At what biaxial strain in its plane does the film height of Sn2SO (single layer) come to 2.762 Å, within 0.004 Å? Calculations with PBEsol in VASP 6.6.1 provide the answer. I could run the calculations only at the following settings: -2, -1, 0, +1 and +2 %.

My first calculation was made at 0 % and gave 2.774 Å. The value was too high. Since one run alone does not indicate the direction, a second run followed at −2 %, giving 2.821 Å. The last step went the wrong way, so I moved to +2 %, on the other side, which gave 2.736 Å. A straight line through the last two runs reaches the target at about +0.8 %. The nearest available setting is +1 %, and it gave 2.754 Å. This search found no suitable setting. For the neighbouring settings 0 % and +1 %, the results lie on either side of 2.762 Å, each outside the tolerance. I take +1 %, at 2.754 Å, as the closest, and linear interpolation suggests about +0.6 %.